At what share of Al replaced by Ta does the mean nearest-neighbour distance of AlB2 (P6/mmm) come to 1.9564 Å, within 0.0010 Å? This is settled by calculations with ABINIT using PBE. Because runs can be performed only at 0, 33.3, 66.7 and 100 %, the discussion that follows is confined to these settings.

Starting at 33.3 %, one obtains 1.9581 Å.
The result exceeds the target, but one run alone does not reveal which way to move, so a further calculation at 100 % follows and gives 2.0072 Å.
As the previous step moved away from the target, the search turns to the opposite side, at 0 %, where the result is 1.9557 Å.
This value is within the tolerance of the target, so no further runs were needed, and the search was complete after three runs.
Between the calculated settings, exactly 1.9564 Å would correspond to roughly 9.7 %.